The task was to set the share of Si replaced by Zn so that TiNbSi4 (F222) had a lattice parameter a of 4.825 Å, within 0.002 Å. Calculations with MACE-MPA-0 in MACE answered it. Runs were possible only at 0, 4.17, 6.25 and 25 %.

At 25 %, the first run gave 4.849 Å.

The first run had used the setting at one end of the range. Its result was too high. Only settings on one side were left. The next was 4.17 %. It gave 4.824 Å. This was within the tolerance. The search stopped.